### Matching a wanted band gap among crystals of four elements

We look among 13 crystals of four elements for a band gap of 7.3 eV, within 0.2 eV. The band gap is computed for a single candidate at a time, using PBE0@PBE in GPAW 26.7.0. Before these calculations, the structures had been relaxed with PBEsol. For each candidate, the table shows its known mean atomic mass.

```
candidate    structure  mean atomic mass (u)
Al4GaInP6         P3m1                 39.86
Sr2MgB2O6         C2/m                 28.83
MgWH2O5            P-1                 32.24
Al3In2BN6           Cm                 33.79
Cs2Pb2I3Br3       Cmmm                130.06
Mg2GeSe2O2          Cm                 44.45
Mg3Cd3Te5Se         Cm                 93.93
SiGeSn2O8         Pmmm                 38.84
Sr2ZrHfO6       P4/mcc                 54.09
GaInAsP           P3m1                 72.61
Li2TaNbO6         I4mm                 38.37
MgAl4PbO8        F-43m                 33.39
ZrSnPb2O6           Pm                 72.03
```

Earlier results for crystals of four elements show a pattern. Those with a higher mean atomic mass mostly have a smaller band gap. This guides the choice of the next candidate.

We start with Mg2GeSe2O2. The result is 2.4 eV.

Too low. Sr2MgB2O6 has a lower mean atomic mass, namely 28.83 u, so it comes next. It gives 7.4 eV.

This crystal is the one that was sought, and the search stops.